We look for the thickness of a film with (010) faces that brings the electron affinity of InAgS2 (Pna2_1) to 4.59 eV, allowing a deviation of 0.04 eV. Each run uses r2SCAN in VASP. We are restricted to runs at 4.1, 8.2, 12.3 and 16.3 Å.

A first run is made at 4.1 Å, and it gives 3.81 eV. Next comes 8.2 Å, which gives 4.44 eV. It is chosen because the first run, made at the extreme setting, gave a value that was too low, so only settings on the opposite side are left to try.

The direction was right, the step too short. A run at 16.3 Å, further in the same direction, gives 4.69 eV. Since the target falls between the values found at 8.2 Å and 16.3 Å, we try 12.3 Å, which lies between them, and obtain 4.59 eV. The search is therefore complete after four runs, with the result within the tolerance.